The biaxial strain in the (100) plane is sought at which the maximum zone-centre phonon frequency without LO shift of NbMo (Cmmm) comes to 238 cm⁻¹, within 2 cm⁻¹. The maximum zone-centre phonon frequency without LO shift is calculated with PBEsol in VASP 6.6.1. Given: calculations can be carried out at -1.5, 0, +1.5 and +3 % and at no intermediate or further setting.

First run, at 0 %: 253 cm⁻¹. The result exceeds the target. To find the direction, a second run is made at +1.5 %, giving 239 cm⁻¹. That meets the target of 238 cm⁻¹ within the tolerance, so no further run is needed.